Runs with PET-OMat-S in UPET are used to find the strain along [0001] under uniaxial stress at which SrLi4 (P6_3/mmc) reaches a mean nearest-neighbour distance of 3.068 Å. A deviation of up to 0.003 Å is accepted. The settings available for runs are -2.4, -1.2, 0, +1.2 and +2.4 %, and no others.

A run at 0 % comes first. It gives 3.052 Å.

So far the result is too low. Since stretching a crystal usually moves its atoms apart, the next run uses +1.2 %. The result is 3.067 Å. This result meets the target. The search stops after two runs.